Which of 12 films that contain germanium has an ionisation energy of 5.026 eV, within 0.100 eV? The ionisation energy is calculated for one candidate at a time with PBEsol in GPAW. Known from earlier work, the mean nearest-neighbour distance of each candidate is shown below.

| candidate | crystal structure | film | mean nearest-neighbour distance (Å) |
|---|---|---|---|
| Si3Ge2C(100) | I-4m2 | 3.6 Å | 2.09 |
| Ge2TeSe(11-20) | R3m | 4.1 Å | 2.62 |
| GeSnTeSe(010) | Cm | 8.4 Å | 2.70 |
| Cs2GeCl6(111) | Fm-3m | 5.9 Å | 2.58 |
| SiGeP2(010) | Cm | 6.9 Å | 2.25 |
| Ge2SnO6(001) | C2/c | 8.0 Å | 1.83 |
| GeO2(100) | Pbcn | 6.5 Å | 1.84 |
| GeSe(11-20) | R3m | 9.8 Å | 2.52 |
| Ge7C(11-20) | P3m1 | 9.5 Å | 2.27 |
| ZnGeN2(010) | Pna2_1 | 6.4 Å | 1.85 |
| Si2GeC(010) | Cm | 6.8 Å | 1.98 |
| ZnGeAs2(11-20) | R3m | 8.0 Å | 2.39 |

The choice of candidate follows a pattern seen earlier for films that contain germanium. Where the mean nearest-neighbour distance is larger, the ionisation energy is mostly lower.

First comes Ge2SnO6(001), whose ionisation energy is 7.064 eV. To lower the result, we choose ZnGeAs2(11-20), whose mean nearest-neighbour distance of 2.39 Å is larger. The calculation gives 4.883 eV. Based on a straight line through the last two values, the target lies at a mean nearest-neighbour distance of approximately 2.35 Å. The closest candidate not yet calculated is Ge7C(11-20), at 2.27 Å, and its result is 4.546 eV. Contrary to the expectation from its mean nearest-neighbour distance, Ge7C(11-20) is further from the target. We continue with this in mind. To raise the result, we choose Si3Ge2C(100), whose mean nearest-neighbour distance of 2.09 Å is smaller. The calculation gives 4.261 eV. Against the rule of thumb, Si3Ge2C(100) lies further from the target. Other factors than the mean nearest-neighbour distance play a part, and we go on. To raise the result, we choose ZnGeN2(010), whose mean nearest-neighbour distance of 1.85 Å is smaller. The calculation gives 6.030 eV. A straight line through the last two results puts the target at a mean nearest-neighbour distance of about 1.99 Å. Of the remaining candidates, Si2GeC(010) comes nearest, with 1.98 Å, and it gives 5.024 eV. This result lies within the tolerance, which identifies the crystal being searched for.